The question was at which biaxial strain in the (110) plane the mean nearest-neighbour distance of TaC (rock salt) reaches 2.228 Å, to within 0.002 Å. I've tried to answer it with PET-OMat-S calculations in UPET. The calculations can only be run at -1.5, -1, -0.5 and 0 %.

Starting at 0 %, I obtained 2.239 Å. So far the value had come out too high. As stretching a crystal usually moves its atoms apart, the sensible next step was -0.5 %, and that run gave 2.228 Å. That falls within the tolerance, so no further runs were needed.